Problem: at which biaxial strain in the (001) plane does the band gap of HfSnO4 (Cmmm) reach 1.84 eV, within 0.01 eV? We answer this with PBE calculations in CP2K. Calculations are available only at the following settings: 0, +1, +2 and +3 %.

At 0 %, the first result is 2.08 eV. Our first choice was an extreme setting, and it produced a value that is too high. Only one side of the range is left to search. Running +1 % gives 2.00 eV. Next, a straight line through the two latest points suggests about +3.0 %. The nearest available choice, +3 %, yields 1.84 eV. Since this result is within the tolerance of the target, no further run is needed.

Each run described so far appears in the following table, in order of execution.

```
strain (%),band gap (eV)
0,2.08
1,2.00
3,1.84
```